The aim is to find the biaxial strain in the (100) plane at which HfWO5 (C2) has a band gap of 2.813 eV (within 0.010 eV), using r2SCAN calculations carried out with VASP 6.6.1. Only the settings 0, +1.2, +2.4 and +3.6 % were accessible in the calculations.

A value of 2.640 eV is obtained in the first run, at +3.6 %. Here the opening run sat at a limit of the range and came out too low. The search therefore turns to the remaining side, where +2.4 % gives 2.704 eV. From a straight line through the two most recent results, the target should be met at roughly +0.4 %. At 0 %, the nearest available setting, the result is 2.839 eV. Somewhere between 0 % and +2.4 % the target must be reached, and a run at +1.2 % gives 2.770 eV. Between the adjacent settings 0 % and +1.2 % the results enclose 2.813 eV without either lying within the tolerance. A linear estimate between them gives about +0.5 %. The closest of the computed results is 2.839 eV, obtained for 0 %.